### Screening crystals of four elements by mean nearest-neighbour distance

Using VASP 6.6.1 with PBEsol, the mean nearest-neighbour distance is calculated for one candidate at a time, to find which of 13 crystals of four elements has a value of 2.2125 Å, within 0.0400 Å. The mean atomic mass of each candidate is already known and is listed in the table below.

| candidate | structure | mean atomic mass (u) |
|---|---|---|
| AlIn2SbN2 | I-4m2 | 67.7 |
| CaMnSeS | R3m | 51.5 |
| NaCuSnN2 | P-4m2 | 46.7 |
| BiSbAs2O8 | Pm | 50.7 |
| TiWSi2O8 | Pmm2 | 34.7 |
| ZrMn2PbO6 | R3 | 50.4 |
| Cd5PbSe3S3 | P3m1 | 91.9 |
| GaInAsP | Pmm2 | 72.6 |
| Mg4SiGeO8 | P3m1 | 23.3 |
| Ti2Al3NiRu4 | P4mm | 64.0 |
| MgPbSeS | P-6m2 | 85.6 |
| Y2Sc2InN5 | Immm | 45.3 |
| ZrHfPdSi | Pm | 101.1 |

Among crystals of four elements, a higher mean atomic mass has mostly been found together with a larger mean nearest-neighbour distance in earlier results, so this helped decide which candidate to try next. The first calculation is for Cd5PbSe3S3 and gives 2.5818 Å. The result lies above the target, so AlIn2SbN2 is tried next, as its mean atomic mass is lower (67.7 u). It gives 2.2073 Å. This is within the tolerance of the target, so this crystal is the one that was looked for.